Which of 8 films with (11-20) faces has an ionisation energy of 4.86 eV, within 0.02 eV? The ionisation energy is calculated one candidate at a time with PBE+D3(BJ) in CP2K 2026.2. Relaxation of the structures was done earlier with PBEsol, not with the method used here. The band gap of each candidate is known from earlier calculations:

```
candidate,crystal structure,film,band gap (eV)
Hg2TeSe(11-20),P3m1,6.7 Å,1.26
Cd2AsCl(11-20),R3m,4.4 Å,1.97
Al3P2N(11-20),P3m1,7.2 Å,1.59
SiC(11-20),wurtzite,"9.2 Å, H-capped",2.91
Ga2InAs2P(11-20),P3m1,8.1 Å,1.13
GaInSbP(11-20),R3m,8.4 Å,0.87
In5SbAs3P(11-20),R3m,8.7 Å,0.90
Si2GeC(11-20),R3m,3.4 Å,0.63
```

Among films with (11-20) faces, earlier results link a larger band gap to a higher ionisation energy in most cases. We use this to choose.

1. We start with Hg2TeSe(11-20), which gives 5.24 eV.
2. The result exceeds the target. We move to Si2GeC(11-20), with a smaller band gap of 0.63 eV, and get 4.86 eV.

This meets the target of 4.86 eV. The search ends here.